The question is which biaxial strain in the (001) plane brings the band gap of Sr2HfTiO6 (Amm2) to 2.9 eV, within 0.1 eV. Each run uses BLYP+U in VASP 6.6.1. The geometries come from an earlier relaxation with r2SCAN. Runs can be made at -1.5, 0, +1.5 and +3 % and at no other settings.

Run one: -1.5 %, with 3.3 eV. The first run used the extreme setting and gave a value that is too high, so only settings on one side remain. The next is 0 %, which gives 3.2 eV. Not far enough yet. Continuing to +1.5 % gives 3.1 eV. Going further in the same direction, to +3 %, gives 2.9 eV. That is close enough to 2.9 eV, within tolerance, so no further run is made.